**Strain along [110] under uniaxial stress as a control on the density of SiO2 (rutile)**

We ask at which strain along [110] under uniaxial stress the density of SiO2 (rutile) reaches 4.27 g/cm³, within 0.01 g/cm³, and answer this with PBEsol calculations in VASP. It should be kept in mind that the calculations were restricted to -3.6, -2.4, -1.2 and 0 %.

We begin at 0 %, where the calculation yields 4.23 g/cm³. The current value is too low, and the physics offers a clear guide here: stretching a crystal usually lowers its density. Following this, the search turns to -2.4 %, where the value is 4.31 g/cm³. The last two runs, joined by a straight line, point to roughly -1.2 %. At -1.2 %, the closest setting available, the value is 4.27 g/cm³. This meets the target of 4.27 g/cm³ within the tolerance, which concludes the search after three runs.